Our task is to find the strain along [010] under uniaxial stress that brings the band gap of V2MoO8 (Cmm2) to 1.48 eV, within 0.01 eV. Each trial is a calculation with LAK, run in VASP. Before these calculations, each structure had been relaxed with r2SCAN. Runs can only be made at -2.25, -1.5, -0.75 and 0 %.

The first run, at 0 %, gives 1.40 eV.

The opening run, at one extreme of the settings, fell short of the target. Because of this, only settings on one side are left. We try -0.75 % next and obtain 1.44 eV.

A linear estimate from the last two runs puts the target at about -1.50 %. The closest setting we can use is -1.5 %, and it gives 1.48 eV.

That is close enough to 1.48 eV, and we can stop here.